Determination of the biaxial strain in the (001) plane at which C (diamond) attains a prescribed strain normal to the plane

The biaxial strain in the (001) plane at which the strain normal to the plane of C (diamond) attains 0.7 %, to within 0.1 %, is to be determined. For this purpose, calculations are carried out with LDA using VASP. The settings open to calculation are restricted to -2.4, -1.2, +1.2 and +2.4 %.

At -1.2 %, the first run yields 0.3 %.

The value obtained so far is too low. Since a crystal that is stretched in a plane usually gets thinner across it, the next run is made at -2.4 %, which gives 0.7 %. Since this falls within the tolerance, the search is complete, two runs having been made.